A search among crystals of four elements for a chosen elastic constant C11

Which of 15 crystals of four elements has an elastic constant C11 of 270.67 GPa, within 10.00 GPa? We calculate the elastic constant C11 with SevenNet-l3i5 in SevenNet, one candidate at a time. For each candidate, the formation energy is available from earlier calculations:

| candidate | structure | formation energy (eV/atom) |
|---|---|---|
| CaNb2PbO6 | P4/mmm | -2.2898 |
| FeCu2MoSb2 | P4mm | 0.2627 |
| GaCu2Ag4Si | R-3m | 0.1071 |
| Ba3ZnP2O | P4/mmm | -1.2887 |
| Zn2SiGeP4 | I-4 | -0.2788 |
| NbAlWC | P-6m2 | -0.2854 |
| LiAg2AsO4 | I-42m | -0.9822 |
| Sr3Nb2SnO9 | P4/mmm | -2.5561 |
| LuGaIn2O6 | R3 | -2.1202 |
| Sr2HfRuO6 | P4/mmm | -2.5478 |
| LuY2ScO6 | P-6m2 | -3.5396 |
| AlInSbN | R3m | 0.0068 |
| NaNb4O5F | P4/mmm | -2.2129 |
| Hf4Al2CN | P-3m1 | -0.9242 |
| NiIrRu2Ge2 | P-4m2 | -0.1503 |

Among crystals of four elements, a higher formation energy has mostly gone with a lower elastic constant C11 in earlier results. This guides which candidate to try next.

The first candidate is Zn2SiGeP4, and its elastic constant C11 comes out as 101.83 GPa. Since the result is below the target, the next candidate should have a lower formation energy. We choose NaNb4O5F (-2.2129 eV/atom), which gives 388.91 GPa. From a straight line through the two most recent results, the target corresponds to a formation energy of about -1.4163 eV/atom. The closest remaining crystal is Ba3ZnP2O (-1.2887 eV/atom), with a result of 52.29 GPa. A linear estimate from the last two results places the target near a formation energy of -1.8883 eV/atom. The nearest remaining candidate is LuGaIn2O6 (-2.1202 eV/atom), which yields 275.63 GPa. This meets the target: LuGaIn2O6 has 275.63 GPa, found in four runs.